For KNbO3 (P4mm), the strain along [100] under uniaxial stress is to be found at which the band gap equals 2.76 eV within 0.01 eV. Runs are made with G0W0@LDA in ABINIT. Structural relaxation was carried out in advance with PBEsol. Calculations are available only at the settings 0, +0.8, +1.6 and +2.4 %.

A first calculation is made at +1.6 %, with the result 2.80 eV. Too high a value is obtained, and with one run alone the direction cannot be judged. A second run at +2.4 % gives 2.76 eV. The run at +2.4 % gives 2.76 eV, which satisfies the target. In all, two runs were required.